Which of 14 crystals that contain sulfur has a shear modulus of 24 GPa, within 1 GPa? To answer this, the shear modulus is computed with PET-OMat-S, using UPET 0.3.1, for one candidate at a time.

From earlier calculations, the volume per atom is known for every candidate. The values are shown below.

```
candidate	structure	volume per atom (Å³)
Ba2SeS	P4/mmm	35.6
Mg2Zn2Te2SeS	Pm	27.4
MgCdS2	P3m1	24.6
Be3CdSeS3	R3m	17.6
Co3Ni3Sn4S4	Cm	16.2
In8Ge2Sb4SeS	Amm2	33.3
Hf6FeTeS	P-6	19.3
Ge6Te2Se3S	C2/m	24.1
Mn3RuS8	R-3	14.0
ZnCu2SnTeSe2S	P1	24.2
CaMnSeS	Cm	21.7
ZnAlPS	R3m	20.5
Zn5SeS4	R3m	20.9
CdPb3S4	R-3m	25.4
```

For crystals that contain sulfur, earlier results show a general trend: where the volume per atom is larger, the shear modulus is mostly lower. This trend guides the choice.

For the first candidate, Zn5SeS4, the calculated shear modulus is 33 GPa. Since the result is above the target, a crystal with a larger volume per atom is chosen next. This is CaMnSeS, whose volume per atom is 21.7 Å³, and its result is 29 GPa. The value exceeds the target. The next choice is Ge6Te2Se3S, which has a larger volume per atom of 24.1 Å³, and the calculation gives 25 GPa. Since this result is within the tolerance of the target value, the search among the candidates is complete.